Among 14 crystals that contain silicon, which one reaches a mean nearest-neighbour distance of 2.48 Å, within 0.04 Å? Candidates are calculated one by one with PET-OMat-S in UPET 0.3.1.

The table lists the known mean atomic mass for each candidate.

| candidate | mean atomic mass (u) |
|---|---|
| Si3Ge3Sn4 (Imm2) | 77.70 |
| Ti6Si2B (P-62m) | 39.35 |
| BaZnSi (P6_3/mmc) | 76.93 |
| Zr2SiGe (Pmmm) | 70.79 |
| YInSi2O7 (C2) | 33.81 |
| LaPrAl2Si2 (Imm2) | 64.99 |
| CoRu3Si8 (Pm-3m) | 48.90 |
| Ti2NbMoSi4 (Pmm2) | 49.62 |
| TaSi2BiO8 (I-4m2) | 47.84 |
| VRuSi (half-Heusler) | 60.03 |
| TaGaSi (P3_212) | 92.92 |
| W3Si5Ge (Fmm2) | 84.95 |
| LuYSi2O7 (C2) | 39.28 |
| YPd2Si2 (I4/mmm) | 71.58 |

The choice is guided by a trend seen in earlier results for crystals that contain silicon: a higher mean atomic mass mostly goes with a larger mean nearest-neighbour distance.

1. The first candidate is Zr2SiGe, and its mean nearest-neighbour distance comes out as 2.75 Å.
2. To bring the value down, VRuSi is next, as its mean atomic mass is lower (60.03 u). The result is 2.47 Å.

Close enough: this is the crystal that was wanted.